### Screening crystals of space group I-4m2 for a crystal with a given Debye temperature

We want to find, among 10 crystals of space group I-4m2, one whose Debye temperature is 270.16 K to within 10.00 K. Each candidate is calculated in turn with PET-OMAD-S in UPET.

Earlier calculations provide the mean nearest-neighbour distance of each candidate, and we list these values here.

| candidate | mean nearest-neighbour distance (Å) |
|---|---|
| Y2VAsO8 | 1.81 |
| In2BP3 | 2.30 |
| Al3Ga2In2Sb7 | 2.68 |
| AlIn2SbP2 | 2.52 |
| Si5Ge3C2 | 2.16 |
| In3AsP2 | 2.57 |
| AlB2AsP2 | 2.08 |
| Cd5TeSe4 | 2.66 |
| Y2AsPO8 | 1.75 |
| In3As2N | 2.43 |

Since earlier results for crystals of space group I-4m2 show that a larger mean nearest-neighbour distance mostly goes with a lower Debye temperature, this trend serves as a guide in the search. A first calculation for Al3Ga2In2Sb7 yields a Debye temperature of 232.96 K. This is too low, so we turn to a crystal with a smaller mean nearest-neighbour distance: In3AsP2, with 2.57 Å. It gives 267.99 K. This crystal is the one we were looking for, found after two runs.